# Selection of crystals that contain vanadium by shear modulus

The question was which of 13 crystals that contain vanadium had a shear modulus of 114.85 GPa, within 4.00 GPa. It was answered by MACE-MPA-0 calculations in MACE 0.3.16, one candidate after another. For each candidate, the formation energy from earlier calculations is given here.

```
candidate   structure  formation energy (eV/atom)
V3Co2RuSi3       Imm2                     -0.1701
TiVSi4           F222                     -0.5023
HfTiV2N4         P2/m                     -1.3781
TiVSi4           P2/c                     -0.5132
VMnAlB2          C2/m                     -0.5585
HfV2Co2        I4/mmm                      0.0429
V3FeSi4            R3                     -0.4266
TaV6N7            R-3                     -1.0286
TaVC2          P4/mmm                     -0.5465
V7Cu            Im-3m                      0.0443
Hf3VCN3          Amm2                     -1.4521
Zr3HfV2N6       P-3m1                     -1.1949
Hf2VCo         P4/mmm                     -0.1356
```

Among crystals that contain vanadium, a higher formation energy mostly went with a lower shear modulus in earlier results, and the search made use of this.

The search began with V7Cu, whose shear modulus came out as 50.32 GPa. The result was below the target, and the next candidate was chosen with a lower formation energy. This was VMnAlB2 (-0.5585 eV/atom), which gave 138.06 GPa. A straight line through the last two results put the target at a formation energy of about -0.3990 eV/atom. Of the crystals left, V3FeSi4 came nearest (-0.4266 eV/atom), and it gave 53.11 GPa. From the last two results, a straight line pointed to a formation energy of about -0.5225 eV/atom. The remaining crystal closest to this was TiVSi4 (P2/c), with -0.5132 eV/atom. Its result was 113.31 GPa. The search ended here, since this crystal was the one being looked for.